Setting the band gap of ZrS2 (single layer): a search over biaxial strain in its plane

Calculations with LDA in GPAW determine the biaxial strain in its plane at which ZrS2 (single layer) has a band gap of 1.05 eV, to within 0.02 eV. The available settings are limited to -1.5, -0.75, 0, +0.75 and +1.5 %.

Run 1 at 0 % yields 0.95 eV. This is below the target. To find which way to go, a second run follows at +0.75 %. It gives 1.05 eV. The target was 1.05 eV. This result is within tolerance, and the search stops here.